For ZrHfO4 (P-4m2), the aim was to find the strain along [110] under uniaxial stress at which the band gap reaches 3.915 eV, to within 0.010 eV. The calculations were made with WC in FLEUR. The calculations used crystal structures that had previously been relaxed with PBEsol. Only the settings 0, +1, +2 and +3 % can be run, and no values in between.

I began at 0 %, which gave 4.213 eV. With the extreme setting of the first run giving too high a result, every remaining candidate lay on a single side of it. Of these, +2 % was tried next, and the calculation returned 4.040 eV. The last two runs, joined by a straight line, suggest about +3.4 %. At +3 %, the nearest setting available, the result was 3.920 eV. As this is within the tolerance, no further runs were needed. The search took three runs in total.